Searching crystals of the CsCl type for a target maximum zone-centre phonon frequency without LO shift

We seek, among 9 crystals of the CsCl type, a crystal whose maximum zone-centre phonon frequency without LO shift equals 63 cm⁻¹ to within 7 cm⁻¹, calculating the maximum zone-centre phonon frequency without LO shift of each candidate in turn with VASP using PBE+D3(BJ). Previous calculations have established the volume per atom for each candidate, and the table that follows gathers these results.

| candidate | volume per atom (Å³) |
|---|---|
| RbBr | 34.7 |
| CsCl | 35.3 |
| CsF | 24.5 |
| CdAg | 18.4 |
| CsI | 47.6 |
| SrCd | 32.0 |
| CsBr | 40.0 |
| CsH | 27.2 |
| SrLi | 36.0 |

Earlier results for crystals of the CsCl type show that those with a larger volume per atom mostly have a lower maximum zone-centre phonon frequency without LO shift, and this trend guided the choice of candidates.

1. The first candidate is CdAg, whose maximum zone-centre phonon frequency without LO shift comes out as 141 cm⁻¹.
2. As the result exceeds the target, the search turns to a crystal with a larger volume per atom, namely CsH (27.2 Å³), and obtains 339 cm⁻¹.
3. Contrary to the guiding rule, the result for CsH lies further from the target, so factors other than the volume per atom also play a part. Because the last value is too high, CsI is chosen next for its larger volume per atom of 47.6 Å³, yielding 58 cm⁻¹.

This crystal is therefore the one that was sought, and the search ended there.